Using the unnamed code with PBE+D3(BJ), we searched for the pressure that brought the lattice parameter c of ZrCdBr2O2 (P4mm) to 8.436 Å, within a tolerance of 0.030 Å. Only the settings 0, 1, 2 and 4 GPa were available for the calculations.

A first calculation was performed at 4 GPa and yielded 7.833 Å. The value obtained so far was too low. Since pressure usually shortens the lattice parameters, the search moved to 1 GPa, which gave 8.220 Å. A linear estimate from the last two runs placed the target near -0.7 GPa. The run at 0 GPa, the closest available setting, yielded 8.422 Å. The target of 8.436 Å was thus met within the tolerance, and no further runs were made.